This search covers 14 films with (110) faces. The target is an electron affinity of 4.0 eV, within 0.1 eV. HSE06@PBE calculations in GPAW 26.7.0 are run for one candidate at a time. Structural relaxation was done separately, using PBEsol.

Earlier calculations provide one band gap per candidate. The table lists these values.

| candidate | crystal structure | film | band gap (eV) |
|---|---|---|---|
| Al2O3(110) | C2/m | 11.3 Å | 4.5 |
| InAlN2(110) | I-42d | 10.0 Å | 2.1 |
| SnSeS(110) | – | 8 Å, S at the surface | 1.5 |
| GaAlN2(110) | – | 10 Å, Al at the surface | 1.8 |
| AlN(110) | – | 11 Å, Al at the surface | 3.9 |
| C(110) | diamond | 5.0 Å, H-capped | 3.2 |
| KInS2(110) | I-42d | 10.1 Å | 3.2 |
| AlGaInAs3(110) | C222_1 | 16.5 Å | 0.8 |
| GaP(110) | zinc blende | 21.1 Å | 1.7 |
| HgTe(110) | – | 12 Å, Te at the surface | 1.0 |
| Mg2BeSi3N6(110) | – | 10 Å, Be at the surface | 4.2 |
| GaAs(110) | zinc blende | 6.0 Å | 0.8 |
| BC2N(110) | P222_1 | 10.2 Å | 1.2 |
| Mg5Zn2O7(110) | – | 10 Å, Zn at the surface | 2.9 |

The choice of candidates follows a trend seen in earlier results for films with (110) faces. In these, a larger band gap usually comes with a smaller electron affinity. The first candidate is GaAlN2(110). Its electron affinity comes out as 3.3 eV. The value is below the target. The next candidate needs a smaller band gap. HgTe(110) has 1.0 eV and gives 4.2 eV. A straight line through the last two results puts the target at a band gap of about 1.2 eV. Of the crystals left, BC2N(110) comes nearest with 1.2 eV, and it gives 4.8 eV. Contrary to expectation, BC2N(110) moved the result away from the target. The band gap is only a rough guide. Since the value is too high, GaP(110) is taken next for its larger band gap of 1.7 eV. The result is 4.0 eV. This crystal fulfils the target of 4.0 eV. The search is complete.